Crystals that contain silver: selection by density

Which of 13 crystals that contain silver has a density of 15.0 g/cm³ within 0.3 g/cm³? Candidates calculated in turn with EAM using LAMMPS 22 Jul 2025. Mean atomic mass of each candidate, already known:

```
candidate,mean atomic mass (u)
Co2AgAu (P-6m2),105.7
Co4Cu3Ag (I4/mmm),66.8
CoAg (Cmmm),83.4
AgPb (P4/nmm),157.5
Ag2Mo (Immm),103.9
AgAu (CsCl type),152.4
Co5Cu2Ag (Pm),66.2
Al2Ni2Cu3Ag3 (Pm),68.6
CoCuAg (Imm2),76.8
Al2CuAg2 (R3m),66.7
AlCuAg (P3m1),66.1
AlAgPt2Mo12 (P2/m),104.8
AgAu (P3m1),152.4
```

Among crystals that contain silver, those with a higher mean atomic mass have mostly had a higher density in earlier results, so the search uses mean atomic mass as a guide.

1. The first candidate, Co4Cu3Ag, gives 9.1 g/cm³.
2. Below target, so higher mean atomic mass next: AgAu (CsCl type), mean atomic mass 152.4 u, gives 14.7 g/cm³.

That meets the target of 15.0 g/cm³, so this crystal is the one looked for. Stopped after two runs.